The goal is a substitution energy of -0.863 eV, within 0.100 eV. The candidates are 8 sulfur-doped crystals. We calculate them one after the other with MACE-MPA-0, using MACE 0.3.16. Earlier calculations provide one more number per candidate, the distance to the site's neighbours. See the table.

```
candidate,crystal structure,defect,mean distance to neighbours (Å)
Si3N4,P6_3/m,"S-doped, cell of 42 atoms",2.0832
InPd5P,P4/mmm,"S-doped, cell of 28 atoms",2.4723
Al4SbAs2P,Pmm2,"S-doped, cell of 32 atoms",2.4836
Sr3MnN3,P6_3/m,"S-doped, cell of 28 atoms",2.2870
NaLiAsPN4,I-4,"S-doped, cell of 32 atoms",2.2128
ZnSnP2,I-42d,"S-doped, cell of 32 atoms",2.5579
BaZnSnSb2,Cmc2_1,"S-doped, cell of 30 atoms",3.1932
Ti4C3N,R-3m,"S-doped, cell of 32 atoms",2.3331
```

Among sulfur-doped crystals, the substitution energy is mostly lower where the distance to the site's neighbours is larger. This is known from earlier results. We choose candidates with it in mind.

For S-doped Ti4C3N, the first candidate, the substitution energy is 1.823 eV. This is too high. So we pick a crystal with a larger distance to the site's neighbours: S-doped ZnSnP2, with 2.5579 Å. It gives -0.566 eV. The result is too high, so we go to a larger distance to the site's neighbours. The next candidate is S-doped BaZnSnSb2 (distance to the site's neighbours 3.1932 Å). We get -0.901 eV. So this crystal is the one we wanted. We stop.